The task: find one of 11 crystals that contain indium whose Young's modulus is 62.9 GPa, within 3.0 GPa. We calculate candidates one by one with PET-OMAD-S in UPET. We already know the mean nearest-neighbour distance of every candidate from earlier calculations. Here they are.

```json
[
  {"candidate": "Ga3In2AuBi6", "structure": "P3m1", "mean nearest-neighbour distance (Å)": 2.7697},
  {"candidate": "Al2Ga5In3Sb10", "structure": "Pm", "mean nearest-neighbour distance (Å)": 2.6720},
  {"candidate": "In4B2As3P3", "structure": "P1", "mean nearest-neighbour distance (Å)": 2.1962},
  {"candidate": "In6SbAs5", "structure": "Cm", "mean nearest-neighbour distance (Å)": 2.6494},
  {"candidate": "In2CdS4", "structure": "I-4", "mean nearest-neighbour distance (Å)": 2.4825},
  {"candidate": "In3BP4", "structure": "R3m", "mean nearest-neighbour distance (Å)": 2.3278},
  {"candidate": "InAg6Pb", "structure": "P4/mmm", "mean nearest-neighbour distance (Å)": 2.9257},
  {"candidate": "LiGaInPt", "structure": "F-43m", "mean nearest-neighbour distance (Å)": 2.7358},
  {"candidate": "In2SbAs", "structure": "P3m1", "mean nearest-neighbour distance (Å)": 2.6891},
  {"candidate": "Li6InAuS4", "structure": "R-3", "mean nearest-neighbour distance (Å)": 2.3790},
  {"candidate": "Al2Ga3InN6", "structure": "P3m1", "mean nearest-neighbour distance (Å)": 1.9362}
]
```

For crystals that contain indium, earlier results link the two properties: when the mean nearest-neighbour distance is larger, the Young's modulus is mostly lower. We choose candidates with this in mind.

1. The search begins with LiGaInPt, at a Young's modulus of 52.3 GPa.
2. The value falls short. We choose Al2Ga5In3Sb10, whose mean nearest-neighbour distance of 2.6720 Å is smaller. The calculation yields 61.6 GPa.

This is the crystal we are looking for, so the search ends.